The task is to find the strain along [001] under uniaxial stress that gives Zn2Cd3Se2S3 (Cm) a band gap of 1.420 eV, to within 0.005 eV. The band gap is calculated with r2SCAN in VASP 6.6.1. Only the settings 0, +0.75, +1.5 and +2.25 % can be computed.

Starting at 0 %, we obtain 1.520 eV. The opening run sat at one end of the range of settings. Its value is too high. This leaves only the settings on one side. The search continues with +0.75 %, which yields 1.489 eV. By a linear estimate, the target lies at about +2.42 %. The closest setting we can use is +2.25 %, which gives 1.417 eV. This meets the target of 1.420 eV within the tolerance. The search stops after three runs.